## BiSbSe3 (single layer): band gap against strain along a shortest lattice vector under uniaxial stress

The band gap of BiSbSe3 (single layer) should come to 0.576 eV, within 0.007 eV. Runs with LDA in SIESTA search for the strain along a shortest lattice vector under uniaxial stress that gives it. Runs are possible only at -2, -1, 0, +1 and +2 %.

At 0 %, the first run gives 0.677 eV. The result is too high. To find the direction, a second run is made at +2 %, which gives 0.574 eV. The target, 0.576 eV, is reached within tolerance, so the search ends here after two runs. Interpolation between the runs puts exactly 0.576 eV at about +1.96 %.